**Biaxial strain in the (001) plane as a control on the mean nearest-neighbour distance of CdP2 (Pna2_1)**

Calculations with PET-OMat-S in UPET 0.3.1 serve to locate the biaxial strain in the (001) plane at which CdP2 (Pna2_1) reaches a mean nearest-neighbour distance of 2.3352 Å, within 0.0020 Å. Only the settings -2.4, -1.2, 0, +1.2 and +2.4 % were available for the runs.

The search begins at -2.4 %, with a result of 2.2965 Å.
So far the result is too low, and because stretching a crystal usually moves its atoms apart, the search moves to 0 %. There the calculation gives 2.3154 Å.
From a linear estimate through the last two runs, the target lies near +2.5 %, so the next run is at +2.4 %, the closest setting available. It gives 2.3361 Å.
With this value inside the tolerance, the search stops after three runs.

For reference, each run described above appears in the following table, in order of execution.

| strain (%) | mean nearest-neighbour distance (Å) |
|---|---|
| -2.4 | 2.2965 |
| 0 | 2.3154 |
| 2.4 | 2.3361 |